Goal of this search: a volume per atom of 10.07 Å³ for SiC (P6_3mc), with a tolerance of 0.02 Å³. The setting varied is biaxial strain in the (0001) plane. Calculations use PBEsol in VASP. Only a limited set of settings is available. It consists of -2.4, -1.6, -0.8 and 0 %.

We start at 0 %. The result is 10.35 Å³. We know that stretching a crystal usually gives it more volume. The current value is too high. This points to -1.6 % as the next setting. The result is 10.06 Å³. It meets the tolerance. In total the search took two runs.